### Finding the biaxial strain in the (001) plane at which Zr2Ti3N5 (C2/m) reaches a set density

The density of Zr2Ti3N5 (C2/m) should reach 6.37 g/cm³ within 0.01 g/cm³. The biaxial strain in the (001) plane is varied to find the point. Method: PET-OMAD-S, program: UPET 0.3.1. The available settings are -1.5, -0.75, 0, +0.75 and +1.5 %. No others can be run.

First setting -1.5 %. The value comes out as 6.49 g/cm³. The result is too high. From physics, stretching a crystal usually lowers its density. That points to 0 % as the next setting. 0 % gives 6.37 g/cm³. This is close enough. The search is complete after two runs.